For Zn4Cu4AsP3 (P-43m), the biaxial strain in the (001) plane is varied until the volume per atom equals 16.125 Å³ within 0.030 Å³. Each run uses PBE in the unnamed plane-wave code. For this search, runs are limited to -3, -1.5, 0, +1.5 and +3 %.

The search starts at 0 %, which gives 15.783 Å³. So far the result is too low. It is known that stretching a crystal usually gives it more volume. The next setting is therefore +3 %, and it yields 16.106 Å³. The result matches 16.125 Å³ within the tolerance. The search ends here.